Finding the pressure that gives TaAgRu2 (Heusler) a chosen Fermi velocity

This section looks for the pressure that gives TaAgRu2 (Heusler) a Fermi velocity of 3.223 ×10⁵ m/s, allowing a tolerance of 0.020 ×10⁵ m/s. The calculations were carried out with PBEsol in Quantum ESPRESSO. The calculations were limited to the settings 0, 5, 10, 15 and 20 GPa. Any answer therefore refers to one of these values rather than to a point in between.

Starting at 5 GPa gives a value of 3.143 ×10⁵ m/s. This is too low. One result is not enough to tell which way to move, so a second run was done at 15 GPa, and it gives 3.315 ×10⁵ m/s. The last two runs, joined by a straight line, point to about 9.7 GPa. At 10 GPa, the closest setting to that, the value is 3.233 ×10⁵ m/s. As this falls within the tolerance, no further runs were needed.